We look for a crystal with a Young's modulus of 182 GPa, within 7 GPa, among 12 crystals that contain indium. Each candidate is calculated separately with PET-OMat-S, using UPET 0.3.1. The mean nearest-neighbour distance of each candidate is already known from earlier calculations and is listed in the table below.

| candidate | structure | mean nearest-neighbour distance (Å) |
|---|---|---|
| GaIn3Bi4 | P-43m | 2.8814 |
| Al2In3Sb4As | R3m | 2.7303 |
| InAlN2 | P-4m2 | 1.9916 |
| In2Ni3Cu2Ag | Pmm2 | 2.6126 |
| TiGa2InSb4 | Pmm2 | 2.7334 |
| Ga2In3Sb4As | R3m | 2.7040 |
| In4CuPd | P4/mmm | 2.7791 |
| In2Au2Bi | P3m1 | 2.8717 |
| Al6GaIn | Immm | 2.9471 |
| InFe2Co4Si | R-3m | 2.3942 |
| In4As3P | P3m1 | 2.6420 |
| Mn3In2Co6Sb | P-3m1 | 2.5609 |

Previous work on crystals that contain indium indicates that a larger mean nearest-neighbour distance usually accompanies a lower Young's modulus. This relation helps decide which candidate to try next. The search starts with Al2In3Sb4As. Its calculated Young's modulus is 55 GPa. The result lies below the target, so the next choice is InFe2Co4Si, with a smaller mean nearest-neighbour distance of 2.3942 Å. This gives 181 GPa. The result falls within the tolerance, so this crystal is the one sought, found after two runs.